Task: find the isotropic strain at which the pressure of KZnF3 (cubic perovskite) reaches 3.1 GPa, within 0.4 GPa. Calculations use PBEsol in the unnamed code. We can run at -3, -2.4, -1.8, -1.2 and -0.6 % and at no other setting.

Run 1 at -1.8 % gives 5.0 GPa. It is known that compressing the lattice raises the pressure. The value is too high, so -1.2 % is the next setting. It gives 3.2 GPa. The target was 3.1 GPa. This result is within the tolerance, so the search stops.